Searching crystals of space group I-4 that contain arsenic for a chosen elastic constant C13

The task is to find, among 11 crystals of space group I-4 that contain arsenic, one with an elastic constant C13 of 47 GPa, give or take 1 GPa. Each candidate is calculated in turn with PET-MAD-S 1.6 in UPET. Earlier calculations already give the mean nearest-neighbour distance of each candidate. The table below lists them.

```
candidate    mean nearest-neighbour distance (Å)
NbZn2BAs4                                 2.2446
ZnCdSn2As4                                2.5330
BeCuSn2As4                                2.3740
GaIn4As5                                  2.5517
Al4GaAs5                                  2.4583
Be2SiSnAs4                                2.3179
TaZn2BAs4                                 2.2459
ZnCdSnPbAs4                               2.5446
BeSn2PbAs4                                2.4644
ZnCdPb2As4                                2.5503
BeHgSn2As4                                2.4199
```

Earlier results for crystals of space group I-4 that contain arsenic show a pattern. Those with a larger mean nearest-neighbour distance mostly have a lower elastic constant C13. That helps steer the search. We start with ZnCdSnPbAs4. The calculation gives 44 GPa. This is below the target. A candidate with a smaller mean nearest-neighbour distance should help, and BeSn2PbAs4 has one, at 2.4644 Å. Its result is 42 GPa. Against expectation, the result for BeSn2PbAs4 drifts away from the target. So the mean nearest-neighbour distance is only part of the picture. The search carries on. To bring the value up, I picked BeCuSn2As4, with a smaller mean nearest-neighbour distance (2.3740 Å), and got 53 GPa. Drawing a straight line through the last two results suggests a mean nearest-neighbour distance of about 2.4233 Å. Next is BeHgSn2As4, which comes nearest with 2.4199 Å. It returns 46 GPa. The result falls within the tolerance. This is the crystal the search set out to find.